For MnFe2Ni9 (Cmmm), the pressure required to bring the lattice parameter a to 5.014 Å, within 0.004 Å, was established by a series of MEAM calculations with LAMMPS. No runs are possible at settings other than 0, 3, 6 and 9 GPa.

A value of 5.040 Å resulted from the initial run at 0 GPa. The value obtained so far was too high. Since pressure usually shortens the lattice parameters, the search moved to 6 GPa, which gave 4.988 Å.

A linear estimate from the previous two runs suggests 3.0 GPa. Accordingly, 3 GPa was chosen as the nearest available setting, yielding 5.013 Å. This result agrees with the target within the tolerance, so that no further runs were required.